Which of 14 crystals that contain gallium has a band gap of 1.7 eV, within 0.1 eV? The band gap is calculated for one candidate at a time, with r2SCAN in the unnamed plane-wave code.

The volume per atom of every candidate is known from earlier calculations. It is listed in the following table.

```
candidate         volume per atom (Å³)
GaS (P6_3/mmc)                   22.55
GaIn3P4 (P-43m)                  24.29
Ga3InAs4 (I-42m)                 24.09
Ga3AlN4 (P-4m2)                  11.13
GaN (NiAs type)                   9.59
Ga3InN4 (P-4m2)                  12.34
AlGa7N8 (P3m1)                   11.26
Ga3InP4 (P-4m2)                  21.55
GaN (wurtzite)                   11.37
Ga3AlN4 (Pm)                     11.13
Ga2PN (I-42d)                    15.28
Ga4AsN3 (I-42m)                  13.70
LuGaN2 (R-3m)                    11.36
GaAl3N4 (P-4m2)                  10.66
```

Earlier results for crystals that contain gallium suggest a rule. A larger volume per atom mostly comes with a smaller band gap. Candidates were chosen with this in mind. Ga3AlN4 (P-4m2) is calculated first. Its band gap comes out as 2.7 eV. The result is too high. The next crystal, Ga2PN, has a larger volume per atom of 15.28 Å³. It yields 1.8 eV. This crystal is the one sought. The search needed two runs in total.